Among 10 crystals of two elements, the search looks for one with a density of 3.6 g/cm³ (within 0.4 g/cm³). Each candidate is calculated separately with PBEsol+D3 in Quantum ESPRESSO 7.5.

For every candidate, the mean atomic mass is already known. It is given in the following table.

```
candidate           mean atomic mass (u)
PbO (P4/nmm)                         112
SiTe2 (CdI2 type)                     94
MgSe (zinc blende)                    52
BN (zinc blende)                      12
HfC (rock salt)                       95
MgS (zinc blende)                     28
AgAu (WC type)                       152
SnO (P4/nmm)                          67
MoGe2 (I4/mmm)                        80
NbTe2 (CdI2 type)                    116
```

For crystals of two elements, the mean atomic mass and the density have mostly risen together in earlier results. Those with a higher mean atomic mass tend to have a higher density, and this guides the choice. First, MoGe2 is calculated. Its density is 9.2 g/cm³. To bring the result down, the search picks a crystal with a lower mean atomic mass: MgS (28 u). It gives 2.1 g/cm³. Drawing a straight line through the last two points gives a mean atomic mass of roughly 39 u for the target, and the nearest remaining candidate, MgSe (52 u), yields 3.4 g/cm³. It matches the target of 3.6 g/cm³, so the search ends here.